Exercise: which of 11 crystals that contain silicon has a band gap of 2.263 eV, within 0.100 eV? The band gap is calculated with PBE+SOC in SIESTA, one candidate at a time. The crystal structures were relaxed beforehand with PBEsol.

The mean atomic mass of each candidate is already known. It is listed below.

```
candidate           mean atomic mass (u)
Si7C (Cm)                             26
SiGe2 (P3m1)                          58
TiSi2O6 (C2)                          22
Si4Ge3Sn2C3 (P3m1)                    50
Si2Pb3C3 (Pm)                         89
Zn2SiSnO6 (R3)                        37
Si7Ge (Cm)                            34
Si2Sn3C3 (Pm)                         56
SiGe3 (P-4m2)                         61
GaSi (I-4m2)                          49
SiC (wurtzite)                        20
```

To choose, we look at earlier results for crystals that contain silicon. There, a smaller band gap mostly goes with a higher mean atomic mass. For SiGe3, the first candidate, we get 0.284 eV. The value falls short of the target. Next is Si7Ge, with a lower mean atomic mass, namely 34 u. The calculation gives 0.521 eV. The value is below the target. The next candidate should have a lower mean atomic mass. We take SiC, whose mean atomic mass is 20 u. The result is 2.281 eV. This crystal is the one we were looking for.